## Matching a target transverse speed of sound within a set of crystals of three elements

Which of 14 crystals of three elements has a transverse speed of sound of 1.63 km/s, within 0.10 km/s? To find out, we calculate the transverse speed of sound for one candidate after another with PET-OMAD-S in UPET.

Earlier calculations already give the volume per atom of each candidate, as listed in the table below.

<table>
<tr><th>candidate</th><th>structure</th><th>volume per atom (Å³)</th></tr>
<tr><td>Sn2SeS3</td><td>R-3m</td><td>23.7</td></tr>
<tr><td>NaLi3Br4</td><td>Pm-3m</td><td>21.6</td></tr>
<tr><td>MgPb3S4</td><td>Pm-3m</td><td>24.1</td></tr>
<tr><td>Ge2TeS</td><td>R-3m</td><td>22.3</td></tr>
<tr><td>ZrNbB4</td><td>P6/mmm</td><td>9.5</td></tr>
<tr><td>HfTa2Si6</td><td>C222</td><td>14.8</td></tr>
<tr><td>Zr2GaSb</td><td>Amm2</td><td>20.5</td></tr>
<tr><td>Al6AsN5</td><td>P31m</td><td>12.0</td></tr>
<tr><td>Be2PtRu</td><td>P4/mmm</td><td>10.8</td></tr>
<tr><td>BaAgBi</td><td>P6_3/mmc</td><td>32.1</td></tr>
<tr><td>ScRh3B</td><td>Pm-3m</td><td>13.5</td></tr>
<tr><td>LiGaTe2</td><td>I-42d</td><td>29.3</td></tr>
<tr><td>NbAsP</td><td>C2/m</td><td>16.6</td></tr>
<tr><td>TaAgO3</td><td>R-3c</td><td>12.0</td></tr>
</table>

For crystals of three elements, earlier results suggest that the volume per atom and the transverse speed of sound mostly move in opposite directions, so those with a larger volume per atom tend to have a lower transverse speed of sound. This guides the choice. Starting with Sn2SeS3, the transverse speed of sound is 2.34 km/s. That is too high, so a crystal with a larger volume per atom is next: LiGaTe2, whose volume per atom is 29.3 Å³. It gives 1.56 km/s. This crystal meets the tolerance, and the search closes after two runs.